# Finding the biaxial strain in the (001) plane that gives ScInN2 (P-4m2) a target band gap

Using CP2K at the LDA level, we search for the biaxial strain in the (001) plane that brings the band gap of ScInN2 (P-4m2) to 1.260 eV within 0.006 eV. The accessible settings are limited to -2, -1, 0, +1 and +2 %.

At 0 %, the initial calculation yields 1.324 eV.

This is too high, and one run does not indicate the direction, so a second run at -2 % follows. It gives 1.263 eV.

Agreement with the target of 1.260 eV is within the tolerance, which concludes the search after two runs.